Among 10 crystals that contain magnesium, we look for one with a density of 4.98 g/cm³, within 0.10 g/cm³. The density is calculated for one candidate at a time with PBEsol in the unnamed code.

To guide the choice, the table below gives the mean atomic mass of each candidate, which is known in advance.

| candidate | structure | mean atomic mass (u) |
|---|---|---|
| MgZnAlCuTe4 | I-4 | 86 |
| La2MgTiO6 | R-3 | 45 |
| Mg4ZrGeO8 | I-4 | 28 |
| Mg4AlIn3 | R-3m | 59 |
| BaMgSi | P4/nmm | 63 |
| MgHg3S4 | P3m1 | 94 |
| MgCd2NiO4 | P3m1 | 46 |
| MgO | P4_2/mnm | 20 |
| MgCdGeSnO6 | R3 | 42 |
| MgO | wurtzite | 20 |

Among crystals that contain magnesium, a higher mean atomic mass has mostly gone together with a higher density in earlier results, and the search makes use of this.

The first candidate is MgO (P4_2/mnm), whose density comes out at 2.69 g/cm³. The last result lies below the target, which calls for a higher mean atomic mass. The candidate Mg4AlIn3, at 59 u, yields 4.41 g/cm³. Since the value falls short, the search moves to BaMgSi, whose mean atomic mass of 63 u is higher. It gives 3.86 g/cm³. The result for BaMgSi moved away from the target, against the rule of thumb, so the mean atomic mass is not all that counts. The search goes on. To bring the value up toward the target, we take MgZnAlCuTe4, with a higher mean atomic mass of 86 u. Its result is 5.01 g/cm³. This result is within the tolerance, and so this crystal is the answer to the search.